### Screening crystals of space group P3m1 for a target band gap

Which of 13 crystals of space group P3m1 has a band gap of 1.436 eV, within 0.070 eV? We calculate the band gap for one candidate at a time with rSCAN in GPAW 26.7.0. The crystal structures were relaxed with PBEsol before these calculations.

Known mean atomic mass of each candidate:

```
candidate    mean atomic mass (u)
YAlN2                       35.98
HfSi2SnC2                   62.90
Al2AsP                      39.96
Si4Ge3Sn                    56.12
AlGa2AsP2                   50.55
TiCo6Si3Ge3                 54.12
ScGaP2                      44.16
ScGaSb2                     89.55
SiGe7                       67.06
Cd2AsBr                     94.91
ScGaAs2                     66.13
HfSi4C5                     35.09
AlGa2InSb4                  96.04
```

In earlier results for crystals of space group P3m1, the mean atomic mass and the band gap mostly move in opposite directions. A higher mean atomic mass points to a smaller band gap. This guides the search.

The first candidate is Si4Ge3Sn. Its band gap comes out as 0.000 eV.

Below the target, so we move to a lower mean atomic mass. HfSi4C5 has 35.09 u and gives 1.420 eV.

This is the one that was looked for. The search stops after two runs.